### Dependence of the in-plane stress of Ba2SiO4 (Pnma) on the biaxial strain in the (010) plane

At what biaxial strain in the (010) plane does the in-plane stress of Ba2SiO4 (Pnma) come to -1.1 GPa, within 0.2 GPa? To find out, calculations were run with PBEsol in VASP 6.6.1. Calculations are available only at the settings -1.5, -0.75, +0.75 and +1.5 %.

Starting at -1.5 %, the calculation produces -2.5 GPa. At this stage the value was too low. It is known that more stretching needs more tensile stress. The search therefore turned to +0.75 %, and the result was 1.1 GPa. From the last two runs, a linear estimate puts the target at roughly -0.62 %. At -0.75 %, the nearest setting available, the result is -1.2 GPa. This meets the target of -1.1 GPa within the tolerance, and the search concludes after three runs.